Which biaxial strain in the (0001) plane gives InGaZnO4 (R3m) a volume per atom of 11.89 Å³, within 0.02 Å³? Calculations with SevenNet-0 in SevenNet settle this. The workflow accepts only -3, -2, -1 and 0 % as settings, so the answer has to come from this list.

At 0 %, the first calculation yields 12.16 Å³.

The current value is too high. Physics tells us that stretching a crystal usually gives it more volume. On that basis we pick -1 % next and get 12.03 Å³.

Fitting a straight line to the last two runs puts the target near -2.1 %. We take -2 %, the closest setting, which yields 11.90 Å³.

That is close enough to the target of 11.89 Å³, and the search ends.